Target maximum zone-centre phonon frequency without LO shift: candidates among crystals that contain cadmium

The task is to find a maximum zone-centre phonon frequency without LO shift of 192.2 cm⁻¹, within 20.0 cm⁻¹, among 9 crystals that contain cadmium. Candidates are calculated one at a time using r2SCAN in the unnamed plane-wave code.

We start from the mean atomic mass of each candidate, already available and shown below.

\begin{tabular}{lr}
\hline
candidate & mean atomic mass (u) \\
\hline
CdS (wurtzite) & 72.23 \\
Cd2SiSnP4 (I-4) & 61.94 \\
CaCdC2O6 (R-3) & 27.25 \\
CdSe (zinc blende) & 95.69 \\
CdS (zinc blende) & 72.23 \\
CdS (R3m) & 72.23 \\
Mg2ZnCdO4 (P3m1) & 36.30 \\
Cd2Ge3 (C2/m) & 88.54 \\
CdSe (wurtzite) & 95.69 \\
\hline
\end{tabular}

Earlier results for crystals that contain cadmium show that those with a higher mean atomic mass mostly have a lower maximum zone-centre phonon frequency without LO shift. This guides the choice of candidates. First, CaCdC2O6: the result is 1422.9 cm⁻¹. This is too high, so the next candidate has a higher mean atomic mass: CdSe (zinc blende), with 95.69 u. It gives 162.9 cm⁻¹. The result falls short of the target. We move to a lower mean atomic mass and take Cd2Ge3 (88.54 u), which yields 196.0 cm⁻¹. That meets the target of 192.2 cm⁻¹ within the tolerance. The search ends here, after three runs.